Change in volume per atom across point defects in crystals that contain titanium and the search for a target value

Among 13 point defects in crystals that contain titanium, I looked for one with a change in volume per atom of 3.35 % to within 0.20 %. The calculations were done with PBE+D3(BJ) in VASP 6.6.1, one candidate at a time.

Earlier calculations give the distance to the site's neighbours for every candidate, as follows:

| candidate | crystal structure | defect | mean distance to neighbours (Å) |
|---|---|---|---|
| Ti2TeSe2S | P-3m1 | 25% P | 2.384 |
| TiPI | P3m1 | Si-doped, cell of 27 atoms | 2.522 |
| TiS2 | CdI2 type | 11.1% Sc, +3% biaxial strain in the (0001) plane | 2.530 |
| TiSn2S6 | P-3m1 | Sb-doped, cell of 36 atoms | 2.582 |
| TiPt2Se4S2 | P3m1 | 25% As | 2.476 |
| TiPd4Te6Se4 | P3m1 | 5.56% I | 2.779 |
| TiMoS4 | P-6m2 | Bi-doped, cell of 24 atoms | 3.030 |
| TiNbMo2S8 | P3m1 | Sb-doped, cell of 36 atoms | 2.610 |
| ZrTiCl6 | P-31m | 5.56% Se | 2.485 |
| TiCl3 | P6_3/mcm | 16.7% Zr | 2.501 |
| TiSn3Se5S3 | P3m1 | Ga-doped, cell of 36 atoms | 2.558 |
| Hf3TiSe8 | P2/m | As-doped, cell of 24 atoms | 2.647 |
| ZrHfTiSe6 | P3m1 | Lu-doped, cell of 36 atoms | 2.725 |

In earlier results for point defects in crystals that contain titanium, the ones with a larger distance to the site's neighbours were mostly also the ones with a larger change in volume per atom, and that guided the order of the search.

1. Starting with ZrTiCl6 with 5.56% Se, the result was 0.86 %.
2. The value is too low, so the next choice was As-doped Hf3TiSe8, whose distance to the site's neighbours is larger at 2.647 Å. It came out at −1.10 %.
3. Here the rule of thumb failed: As-doped Hf3TiSe8 moved the result away from the target. Other things besides the distance to the site's neighbours play a part, and the search went on. Since the result is below the target, I moved to a larger distance to the site's neighbours and took Bi-doped TiMoS4 (3.030 Å), which gave 3.32 %.

With 3.32 %, Bi-doped TiMoS4 meets the target of 3.35 %. In all, this took three runs.